Finding the share of Sc replaced by Y that gives ScN (rock salt) the wanted Young's modulus

For ScN (rock salt), we search for the share of Sc replaced by Y that gives a Young's modulus of 319.75 GPa, within 4.00 GPa. Each run uses PBEsol in VASP 6.6.1. We pick the answer from 0, 25, 50, 75 and 100 %, because those are the only settings we can run.

Starting at 25 %, we obtain 360.85 GPa. Since the value is too high and one point gives no direction, we add a run at 0 %, which yields 396.74 GPa. A straight line through the last two points meets the target at roughly 54 %. At 50 %, the nearest setting, we get 337.55 GPa. Fitting a straight line to the last two runs puts the target near 65 %. We take 75 %, the closest setting, which yields 320.78 GPa. This meets the target of 319.75 GPa: 75 % gives 320.78 GPa, after four runs in all.